We seek, among 12 crystals of space group Pm that contain arsenic, one whose minimum optical phonon frequency is 35.51 cm⁻¹ within 0.80 cm⁻¹, calculating the minimum optical phonon frequency of one candidate at a time with SevenNet-0 in SevenNet 0.13.0. For each candidate, the volume per atom is already available from earlier calculations:

| candidate | volume per atom (Å³) |
|---|---|
| AlGa3SbAs3 | 25.121 |
| AlInSbAs | 29.630 |
| Ga8Sb3As2P3 | 24.486 |
| Ga3InSb2As2 | 28.320 |
| GaIn2BAs4 | 23.311 |
| AlGaSbAs | 26.720 |
| Ga6Sb2AsP3 | 23.780 |
| Al6Sb2AsP3 | 23.756 |
| AlGa2As2P | 22.660 |
| Ga3In3SbAs5 | 27.690 |
| AlInBiAs | 31.039 |
| In8Sb3As2P3 | 30.845 |

In earlier results for crystals of space group Pm that contain arsenic, the minimum optical phonon frequency is mostly lower where the volume per atom is larger. This is used to select among the candidates.

Run 1, AlGa2As2P: 62.26 cm⁻¹.

Too high, so a crystal with a larger volume per atom is next: AlInBiAs, with volume per atom 31.039 Å³. It gives 35.11 cm⁻¹.

This meets the target of 35.51 cm⁻¹, so the search ends with this crystal.